For SrGeO3 (cubic perovskite), the biaxial strain in the (111) plane that brings the density to 6.61 g/cm³ within 0.02 g/cm³ was sought through calculations with r2SCAN in VASP. Calculations can be performed only at the following settings: -3.6, -2.4, -1.2 and 0 %.

A first run was made at 0 % and gave 6.25 g/cm³.

The result up to this point was too low. This, together with the fact that stretching a crystal usually lowers its density, led to -2.4 % being calculated next, and 6.50 g/cm³ was obtained.

A linear estimate from the last two runs places the target near -3.5 %. The run was made at -3.6 %, the closest setting available, and gave 6.62 g/cm³.

With this, the target was reached to within the tolerance after three runs in total.